# Which pressure gives KBr (rock salt) the volume per atom we want

So for KBr (rock salt), we're looking for the pressure where the volume per atom comes out at 36.2 Å³, within 0.4 Å³. The runs are PBE, done in the unnamed plane-wave code. Runs are possible at -2, -1, 0, 0.3, 0.7, 3, 5, 7.5 and 10 GPa. That's the full list.

Start with 0 GPa. It comes out at 37.7 Å³. So far the value is too high. We know that pressure lowers the volume per atom. So the next setting is 3 GPa. It gives 32.3 Å³.

A linear estimate from the last two runs says about 0.83 GPa. Closest available is 0.7 GPa. It gives 36.0 Å³. That is inside the tolerance. We end the search after three runs.